### Search over biaxial strain in the (001) plane for a set in-plane stress of ZnGa2S4 (I-4)

The question is which biaxial strain in the (001) plane brings the in-plane stress of ZnGa2S4 (I-4) to -1.4 GPa, within 0.1 GPa. Calculations with AM05 in VASP 6.6.1 answer it. Runs are possible only at -2, -1, +1 and +2 %.

The search starts at -1 %. The result is -0.7 GPa. So far the result is too high. Since more stretching needs more tensile stress, the next setting is -2 %. It gave -1.5 GPa.

The result lies within the tolerance. No further runs are needed. For an exact -1.4 GPa, interpolation between runs suggests about -1.88 %.